# Step by step: reaching a chosen mean nearest-neighbour distance in Cs3RbCl4 (Cmmm) by changing the strain along [010] under uniaxial stress

Using PBE in GPAW, we calculate the mean nearest-neighbour distance of Cs3RbCl4 (Cmmm) at several settings of the strain along [010] under uniaxial stress, looking for the one that gives 3.548 Å within 0.001 Å. Runs are available at -1, 0, +1 and +2 % and at no other settings.

The first run, at +2 %, gives 3.575 Å. The value so far is too high. We know that stretching a crystal usually moves its atoms apart, so the next setting to try is +1 %. It gives 3.566 Å.

From a linear estimate through the last two runs we get about -1.0 %, so we run at the nearest available setting, -1 %. It gives 3.549 Å. That result is close enough to 3.548 Å, and we can stop.

To close this part, the following table gathers all the runs in the order they were carried out.

```
strain (%)  mean nearest-neighbour distance (Å)
2                                         3.575
1                                         3.566
-1                                        3.549
```